### Biaxial strain in the (0001) plane needed for a chosen band gap in YScInN3 (P3m1)

For YScInN3 (P3m1), I need the biaxial strain in the (0001) plane that brings the band gap to 1.100 eV, within 0.030 eV. The runs use PW91 in PySCF 2.15.1. Before computing the values, I relaxed the structures with PBE. My choice is limited to -3, -1.5, 0, +1.5 and +3 %.

I start at 0 %. It gives 1.189 eV. Too high. One run does not show which way to go, so I try +3 %. It gives 1.232 eV. Further from the target than before. I switch sides and run -3 %, which gives 0.896 eV. The results at -3 % and 0 % bracket the target. At -1.5 %, between them, I get 1.052 eV. No setting meets the tolerance. The target lies between the results of -1.5 % and 0 %, but neither is close enough. The closer one is -1.5 %, with 1.052 eV. A straight line between the two results reaches 1.100 eV at about -1.0 %.

The table lists every run so far, in the order of execution.

| strain (%) | band gap (eV) |
|---|---|
| 0 | 1.189 |
| 3 | 1.232 |
| -3 | 0.896 |
| -1.5 | 1.052 |